Finding the pressure that gives Hf3SnO8 (P-4m2) a target volume per atom

Target: a volume per atom of 10.68 Å³ ± 0.02 Å³ for Hf3SnO8 (P-4m2). The setting varied is pressure, and each run is a PBEsol calculation in VASP. The available settings are limited to 0, 2, 4 and 6 GPa.

At 2 GPa, the starting point, the result is 10.88 Å³. The value so far is too high. Since pressure lowers the volume per atom, the next run used 4 GPa, which gave 10.78 Å³. The last two runs, joined by a straight line, point to about 6.0 GPa. Taking the nearest available setting, 6 GPa, gives 10.68 Å³. This is within the tolerance of the target, so the search ends here.

Below is a complete list of the runs described in this section, in chronological order.

\begin{tabular}{lr}
\hline
pressure (GPa) & volume per atom (Å³) \\
\hline
2 & 10.88 \\
4 & 10.78 \\
6 & 10.68 \\
\hline
\end{tabular}